### Finding a target transverse strain for Se (P3_221) by varying the strain along [11-20] under uniaxial stress

At which strain along [11-20] under uniaxial stress does the transverse strain of Se (P3_221) reach 0.18 %, within 0.04 %? We answer this with calculations using PBE+D4 in VASP. Runs are available at -1.6, -0.8, +0.8 and +1.6 % and at no other settings.

Starting at +0.8 %, the calculation returns -0.19 %.

Our current value is too low. Because a crystal that is stretched in one direction usually shrinks across it, the next run uses -0.8 %, and the result is 0.18 %. We are now close enough to the target of 0.18 %, and the search is complete after two runs.